Screening crystals of three elements for a target band gap

The goal is a band gap of 3.32 eV, to within 0.10 eV, among 10 crystals of three elements. Candidates are calculated one after another with MS2 in GPAW. Before the property calculations, each structure was relaxed with PBE. The mean atomic mass of each candidate, known beforehand, is listed below.

| candidate | mean atomic mass (u) |
|---|---|
| Li6Br3N (C2/m) | 29.5 |
| GaAlN2 (Pmn2_1) | 31.2 |
| Ta2Co3Mo3 (Amm2) | 103.3 |
| KIO4 (I4_1/a) | 38.3 |
| TaVS8 (P422) | 48.8 |
| BaIr2B2 (I4/mmm) | 108.7 |
| Al2CuRu (P4/mmm) | 54.6 |
| YAu2Si2 (I4/mmm) | 107.8 |
| TaBiO4 (Cmc2_1) | 75.7 |
| ScAlN2 (P3m1) | 25.0 |

The mean atomic mass serves as a guide here, since earlier results for crystals of three elements show that a higher mean atomic mass mostly comes with a smaller band gap.

We start with GaAlN2 and obtain 2.94 eV. Since that is too low, ScAlN2, with a lower mean atomic mass of 25.0 u, is next. Result: 3.34 eV. That is the crystal sought. Search complete after two runs.